In this exercise, the change in volume per atom of 8 yttrium-doped crystals is calculated one candidate at a time, using r2SCAN in VASP, until one comes within 0.09 % of 1.30 %. For each candidate the distance to the site's neighbours is known from earlier work, and the values are shown below.

| candidate | crystal structure | defect | mean distance to neighbours (Å) |
|---|---|---|---|
| Ta2O5 | Cmmm | Y-doped, cell of 28 atoms | 2.23 |
| MgO | rock salt | Y-doped, cell of 54 atoms | 2.21 |
| SrAl4 | I4/mmm | Y-doped, cell of 25 atoms | 3.44 |
| MgZnO2 | Cm | Y-doped, cell of 36 atoms | 2.14 |
| ScPt3 | Cu3Au type | Y-doped, cell of 32 atoms | 2.87 |
| ScAl2 | cubic Laves | Y-doped, cell of 24 atoms | 3.21 |
| Au | fcc | Y-doped, cell of 27 atoms | 2.95 |
| LiZrAlPd | F-43m | Y-doped, cell of 32 atoms | 2.82 |

To guide the choice, we rely on earlier results for yttrium-doped crystals: where the distance to the site's neighbours is larger, the change in volume per atom is mostly smaller.

The first candidate is Y-doped Ta2O5, whose change in volume per atom comes out at 2.52 %.

This is too high, so the next candidate should have a larger distance to the site's neighbours: Y-doped LiZrAlPd, with 2.82 Å. It gives 1.68 %.

The last two results, joined by a straight line, point to a distance to the site's neighbours near 3.09 Å. We therefore try Y-doped ScAl2 (3.21 Å), the nearest remaining candidate, and obtain 1.58 %.

Since the value is too high, we try Y-doped SrAl4, whose distance to the site's neighbours is larger at 3.44 Å. The result is −2.18 %.

After four runs, the search stops without a match. Judging by the results so far and the rule that guided the search, the crystal we want should have a distance to the site's neighbours between 3.21 Å and 3.44 Å, but none of the untried candidates falls in that range. The closest result was that of Y-doped ScAl2, at 1.58 %.